For NiSi2 (I4/mcm), the density is to be brought to 4.97 g/cm³, within 0.01 g/cm³, by choice of biaxial strain in the (001) plane. Each run is a calculation with MACE-MPA-0 in MACE. Admissible settings: 0, +0.8, +1.6 and +2.4 %. No intermediate values can be computed.

Starting at 0 % gives 5.03 g/cm³. The last result is too high, and stretching a crystal usually lowers its density. Accordingly, +1.6 % is tried next. It yields 4.91 g/cm³. From the last two runs, a straight line puts the target near +0.80 %. Taking the closest setting, +0.8 %, gives 4.97 g/cm³. The tolerance is met, so no further run is needed.